### The volume per atom across crystals that contain oxygen and the search for a target value

Among 14 crystals that contain oxygen, which one reaches a volume per atom of 18.447 Å³, within 0.400 Å³? We calculate the volume per atom with PBEsol in Quantum ESPRESSO, candidate by candidate.

The mean atomic mass is available for all candidates:

```
candidate    structure  mean atomic mass (u)
Sr2TiPbO6       P4/mmm                    53
Y2TeO2          I4/mmm                    67
ZnCdSe2O6       P2_1/c                    43
SiO2              Pa-3                    20
BaSr2O3          P-3m1                    60
ZrHfNb2O8           Pm                    49
Ba2Tl2CuO6      I4/mmm                    77
NaSrNbBiO6       F-43m                    51
CrMoO6            P4mm                    30
BaMgZrHfO6        Pmmm                    53
BaLa2FeO6          R-3                    57
Sc4AlGa3O12         R3                    30
AlCuO2            P4mm                    31
ZrSiO4            R-3m                    31
```

We know something from earlier results. In crystals that contain oxygen, the volume per atom is mostly larger when the mean atomic mass is higher. The search uses this.

1. First candidate: Sc4AlGa3O12, with a volume per atom of 10.486 Å³.
2. We are below the target. We pick a crystal with a higher mean atomic mass. That is Y2TeO2, with 67 u, and it gives 18.598 Å³.

That crystal meets the target of 18.447 Å³. The search ends after two runs.